Goal for Ni4GeSn (P-6m2): find the pressure at which its lattice parameter c reaches 5.036 Å, within 0.004 Å. We calculate this with PBEsol in VASP 6.6.1. The available settings are limited to 0, 2.5, 5 and 7.5 GPa, and the answer must be sought among these.

Starting point 0 GPa, result 5.111 Å.
The value so far is too high. Since pressure usually shortens the lattice parameters, the next run uses 5 GPa, which gives 5.059 Å.
A straight line through the last two runs hits the target at about 7.2 GPa. The nearest available setting is 7.5 GPa, which gives 5.036 Å.
Close enough to 5.036 Å, so we're done.